The task is to find the biaxial strain in the (0001) plane at which the density of SiO2 (P6_3/mmc) reaches 1.910 g/cm³, within 0.006 g/cm³, using PET-OMat-S+D3(BJ) calculations in UPET 0.3.1. Runs are possible at -2.4, -1.2, 0, +1.2 and +2.4 % only, so the answer has to be one of these settings.

Starting at 0 %, the calculation gives 1.937 g/cm³. So far the result is too high, and because stretching a crystal usually lowers its density, the search moves to +2.4 %. There the calculation gives 1.879 g/cm³. A straight line through the last two runs reaches the target at about +1.1 %. The nearest available setting is +1.2 %, which gives 1.908 g/cm³. With this value inside the tolerance, the search stops after three runs.